The density of crystals that contain ruthenium and the closest match to a target

Which of 8 crystals that contain ruthenium has a density of 5.7 g/cm³, within 0.2 g/cm³? The density is calculated with MACE-MPA-0 in MACE 0.3.16, one candidate at a time. For each candidate, the mean atomic mass is already available:

```
candidate           mean atomic mass (u)
Ta2Ni3Ru2Si8 (R3m)                    64
PdRuSi2 (Pmn2_1)                      66
Ti7Al4Ru3 (P4mm)                      53
NiPtRu2Ge4 (Pm)                       93
RuSnPb2O6 (I4/m)                      73
NiRu2 (C2/m)                          87
Ta4NiRu (I422)                       147
Ru3Pb2Se2 (R-3m)                     125
```

Earlier results for crystals that contain ruthenium show that those with a higher mean atomic mass mostly have a higher density. This guides the choice among the candidates.

The calculation for Ta4NiRu comes first and yields 14.9 g/cm³. The value is too high. With a lower mean atomic mass of 64 u, Ta2Ni3Ru2Si8 is next and gives 7.1 g/cm³. This is too high, so the next candidate has a lower mean atomic mass: Ti7Al4Ru3, at 53 u. It gives 5.7 g/cm³. This is the crystal that was looked for, and the search stops here.